This entry looks for the biaxial strain in the (001) plane at which Hf3PbO8 (Immm) has a mean nearest-neighbour distance of 2.088 Å, within 0.002 Å. The runs use PBEsol in the unnamed code. Runs are available only at -3, -2, -1 and 0 %.

The first run, at -1 %, gives 2.079 Å. The value so far is too low. It is known that stretching a crystal usually moves its atoms apart. The next setting is therefore 0 %. It gives 2.089 Å. That is within the allowed distance from 2.088 Å. The search is complete. Interpolating between runs gives about -0.10 % for exactly 2.088 Å.